We want to know at what strain along [010] under uniaxial stress the volume per atom of SiGe7 (Amm2) comes to 23.94 Å³, give or take 0.02 Å³. To find out, we run GFN1-xTB in tblite 0.8.0. You can pick from -1, 0, +1 and +2 %, and no other settings are possible for the runs.

At 0 %, our first calculation gives 24.04 Å³. A value that is too high has to be corrected, and because stretching a crystal usually gives it more volume, the correction means going to -1 %. That run gives 23.94 Å³. This value is close enough to the target, and we stop after two runs.